**Search over strain along [11-20] under uniaxial stress for a given minimum direct gap of SbI3 (P6_3)**

The question addressed here is at which strain along [11-20] under uniaxial stress the minimum direct gap of SbI3 (P6_3) comes to 2.85 eV, allowing a deviation of 0.01 eV. Calculations with GLLB-SC, run in GPAW, are used to answer it. The crystal structures used here had already been relaxed with r2SCAN+D3(BJ) before these calculations were run. The settings available for runs are -3.6, -2.4, -1.2 and 0 %, and each run uses exactly one of them.

The first run, at 0 %, gives 2.99 eV. The search began at one end of the settings, where the result turned out too high. Only one direction was left open after that, and the following run, at -1.2 %, gave 2.96 eV.

The last step went in the right direction but not far enough, so the next run is made further on, at -3.6 %, and gives 2.81 eV. From a straight line through the previous two points, the target should lie at about -3.0 %. The run at -2.4 %, the closest setting available, returns 2.85 eV. At -2.4 % the calculation gives 2.85 eV, close enough to 2.85 eV, and the search ends after four runs.

The table below lists every run described above in the order in which it was carried out.

```
strain (%)  minimum direct gap (eV)
0                              2.99
-1.2                           2.96
-3.6                           2.81
-2.4                           2.85
```